We look for the biaxial strain in the (111) plane that brings the strain normal to the plane of Si3SnC4 (P-43m) to -0.206 %, with a tolerance of 0.040 %. The calculations use MACE-MPA-0 as implemented in MACE. The calculations are limited to a fixed set of settings, namely -1, -0.5, +0.5 and +1 %.

We start at -1 %, which gives 0.393 %. So far the value is too high. Since a crystal that is stretched in a plane usually gets thinner across it, the next run moves to the side that this points to, with +0.5 %, and gives -0.195 %. With the result inside the tolerance around the target of -0.206 %, the search is complete.